For Cs2Te (Pnma), the question is which thickness of a film with (001) faces brings the band gap to 1.763 eV within 0.002 eV. Calculations with PBEsol in Quantum ESPRESSO were used to find out. It should be said that runs could only be carried out at 5.7, 11.4, 17.1 and 22.8 Å, and no intermediate settings were considered.

The search began with a run at 5.7 Å, giving 1.484 eV. The first run used the setting at one end of the available range, and the value it gave was too low. This meant that only the settings on one side of it were left to try, so the next run used 17.1 Å, which gave 1.759 eV. The change was in the right direction but too small, so a run was made further along at 22.8 Å, giving 1.764 eV. The result is within the tolerance of the target, so the search finished after three runs.